### Which pressure gives SiGeO4 (P6_3mc) the band gap we want

The question here is at which pressure the band gap of SiGeO4 (P6_3mc) reaches 4.98 eV, within 0.08 eV. We answer it with r2SCAN+D3(BJ) calculations in VASP. All geometries were relaxed with PBEsol beforehand. The available settings are 0, 5, 10 and 20 GPa, and no others can be run.

At 0 GPa, the first calculation gives 4.77 eV.
With the first run at one end of the range and its value too low, the remaining choices all lie on one side. Running 5 GPa gives 5.15 eV.
So the target of 4.98 eV is bracketed by two neighbouring settings, 0 GPa and 5 GPa, without either being close enough. The closest result is 5.15 eV, for 5 GPa. A linear estimate between the two puts the crossing at about 2.8 GPa.